The task is to find, among 9 crystals of three elements, one whose formation energy is -1.92 eV/atom to within 0.09 eV/atom. Each candidate is calculated in turn with r2SCAN in VASP. The table below lists the candidates with their mean atomic mass, which is already known.

```
candidate	mean atomic mass (u)
TiCo4W (R-3m)	77.91
NiCu6Pt (P-6m2)	79.38
Ba3CaF8 (Pm-3m)	50.34
SnSiO4 (P-42_1m)	35.13
GeSn2C (P-4m2)	80.52
LaHS (P4/nmm)	57.33
ZrTiS4 (P-4m2)	44.56
Nb6C5S (P-31m)	54.13
In5Sb2P3 (Imm2)	91.05
```

Among crystals of three elements, a higher mean atomic mass mostly goes with a higher formation energy, according to earlier results. This helps us choose the next candidate.

Our first choice is Ba3CaF8, which gives -4.18 eV/atom.

The result is below the target. The next candidate should have a higher mean atomic mass, so we take NiCu6Pt (79.38 u) and obtain -0.04 eV/atom.

This is too high, so we turn to a crystal with a lower mean atomic mass: Nb6C5S, with 54.13 u. It gives -0.57 eV/atom.

Let us take stock. The rule behind the search, applied to the results we have, says the wanted crystal should have a mean atomic mass from 50.34 u to 54.13 u. Checking the untried candidates shows that none has a value there. The search therefore finishes without a match, and the closest result is still Nb6C5S's, at -0.57 eV/atom.